A target bulk modulus among crystals that contain tantalum

Which of 12 crystals that contain tantalum has a bulk modulus of 204.1 GPa, within 5.0 GPa? We calculated the bulk modulus one candidate at a time with PBEsol in Quantum ESPRESSO 7.5.

Earlier calculations provide the volume per atom for the candidates, as summarised in the table.

| candidate | volume per atom (Å³) |
|---|---|
| HfTa3C4 (P4/mmm) | 11.2 |
| TaNb3C4 (Pm-3m) | 11.0 |
| Ta2AsP (Pc) | 16.2 |
| Ta2AlRhO8 (Imm2) | 10.6 |
| HfTaB4 (Pmmm) | 9.4 |
| TaMo2B6 (R-3m) | 8.8 |
| Ta2S5 (Pmmn) | 26.3 |
| TaGaNi2 (Heusler) | 12.8 |
| Ta3Au (Fm-3m) | 17.3 |
| TaNbP2 (Pc) | 15.5 |
| TaNbN2 (P-6m2) | 10.4 |
| TaCu2Ir (P4/mmm) | 13.7 |

In earlier results for crystals that contain tantalum, the bulk modulus was mostly lower where the volume per atom was larger. The search uses this as a guide.

1. The search began with Ta2S5, with a result of 21.1 GPa.
2. Too low, so a smaller volume per atom was needed next. Ta2AsP, with a volume per atom of 16.2 Å³, yields 205.7 GPa.

Ta2AsP gives 205.7 GPa, which meets the target of 204.1 GPa after two runs.